For TaMnB4 (R3m), find the biaxial strain in the (0001) plane at which the density comes to 8.517 g/cm³ within 0.030 g/cm³. Each run is a calculation with MACE-MPA-0 in MACE. At settings other than -2, -1, 0, +1 and +2 %, no runs are possible.

To begin, 0 % is tried, giving 8.774 g/cm³. The value so far is too high. Since stretching a crystal usually lowers its density, the next setting is +2 %, which gives 8.526 g/cm³. The search therefore ends here, after two runs, with a result close enough to 8.517 g/cm³.